### Search among crystals of space group P2 for a target minimum optical phonon frequency

The minimum optical phonon frequency of 10 crystals of space group P2 is calculated one by one with PBEsol in the unnamed code until one comes to 49.4 cm⁻¹ within 2.0 cm⁻¹.

Earlier calculations provide the bulk modulus for all candidates, as shown here.

```
candidate  bulk modulus (GPa)
MgTa2SiO8               205.5
TaNbBi2O8               130.4
MgTiTa2O8               181.1
MgHfTa2O8               171.9
SiCO4                   105.5
MgZrTa2O8               165.7
ZrTiTaSi6               163.2
ZrTaNbSi6               174.5
ZrSiO4                   37.9
ZrTaVSi6                171.3
```

Within crystals of space group P2, earlier data link a higher bulk modulus with a higher minimum optical phonon frequency in most cases. This guides the choice, and the rule is not applied beyond crystals of space group P2.

Starting with MgZrTa2O8, the calculated minimum optical phonon frequency is 101.1 cm⁻¹. The result exceeds the target. Next is ZrSiO4, whose bulk modulus is lower at 37.9 GPa, and it gives 49.9 cm⁻¹. The search stops here, since this crystal meets the target. Total: two runs.